Search for the share of Bi replaced by Sb that yields a specified maximum zone-centre vibration frequency in LaPtBi (half-Heusler)

Calculations with PBEsol, performed in the unnamed code, are used to find the share of Bi replaced by Sb that brings the maximum zone-centre vibration frequency of LaPtBi (half-Heusler) to 150 cm⁻¹ within 1 cm⁻¹. The settings accessible to the calculations are restricted to 0, 25, 50, 75 and 100 %.

Starting at 25 %, the calculation yields 159 cm⁻¹. A second run is required because the first value lies above the target and a single point does not indicate the direction. At 0 %, 150 cm⁻¹ is obtained. This is within the tolerance of the target, 150 cm⁻¹, and the search was ended after two runs.